### Matching a target minimum direct gap within crystals of space group R-3m

We search 10 crystals of space group R-3m for a minimum direct gap of 3.632 eV, within 0.100 eV, with one PBEsol calculation in SIESTA 5.4.2 per candidate.

From earlier calculations, the candidates have the following formation energies.

| candidate | formation energy (eV/atom) |
|---|---|
| ZrHfO4 | -3.7276 |
| CdPbSe2 | -0.5460 |
| ZnSiN2 | -0.7458 |
| Al6InN7 | -1.2631 |
| Ga6InN7 | -0.2675 |
| LiInO2 | -1.8389 |
| Sr2TeSe | -2.0046 |
| Li4HgP2 | -0.5148 |
| AlIn3Cd2O8 | -1.8547 |
| Mg3ZnSi2O8 | -2.7400 |

Previous results for crystals of space group R-3m link a higher formation energy mostly to a smaller minimum direct gap, and the choice is based on this.

The first candidate, Ga6InN7, gives 0.735 eV. Too low. The next candidate has a lower formation energy: Mg3ZnSi2O8, at -2.7400 eV/atom, gives 3.624 eV. This result is within tolerance of the target, so this is the crystal sought.